In this part I wanted to find out at which share of Te replaced by Se the volume per atom of BeTe (zinc blende) reaches 17.66 Å³, within 0.20 Å³. To answer this I ran calculations with PET-OMAD-S+D3(BJ) in UPET. My calculations are limited to the settings 0, 25, 50, 75 and 100 %.

I started at 50 % and got 18.77 Å³. The first result was too high. To see which direction would bring it down, I also calculated at 0 % and got 21.31 Å³. I drew a straight line through my last two results, which crosses the target near 72 %. The nearest setting available was 75 %, giving 17.56 Å³. The result is within the tolerance, which ended the search after three runs.